Which of 10 crystals of space group Fm-3m has a net spin moment per atom of 0.303 μB, within 0.020 μB? I calculated the net spin moment per atom with PBEsol in SIESTA, one candidate at a time. All structures were first relaxed with PBE, and the calculations start from those. Before choosing, it helps to look at the density of states near the Fermi level of the candidates, which earlier calculations have already supplied. The table below gathers them.

```
candidate  DOS within 0.2 eV of the Fermi level (states/eV per atom)
La2CoSnO6                                                      0.603
AlFe3                                                          0.913
Ni3Pd                                                          1.782
K2NiAgF6                                                       0.192
Ni3Pt                                                          1.847
Mn3Al                                                          1.453
K2MnAgF6                                                       0.219
Sr2FeOsO6                                                      0.639
K2CoAgF6                                                       0.980
Sr2MgReO6                                                      0.395
```

Among crystals of space group Fm-3m, earlier results suggest that a higher density of states near the Fermi level mostly goes with a larger net spin moment per atom. That gave me a way to choose.

1. I began with K2NiAgF6 and got 0.100 μB.
2. That is too low, so next comes a crystal with a higher density of states near the Fermi level: Sr2MgReO6, with 0.395 states/eV per atom. It gives 0.087 μB.
3. The result for Sr2MgReO6 moved away from the target, against the rule of thumb, so the density of states near the Fermi level is not all that counts. I carried on with the search. Falling short of the target, I turned to a crystal with a higher density of states near the Fermi level, Sr2FeOsO6 at 0.639 states/eV per atom. It gives 0.537 μB.
4. The linear estimate from the last two results is a density of states near the Fermi level of about 0.512 states/eV per atom. La2CoSnO6, with 0.603 states/eV per atom, is nearest among those left and gives 0.298 μB.

This crystal fits the target of 0.303 μB, and I stopped there after four runs.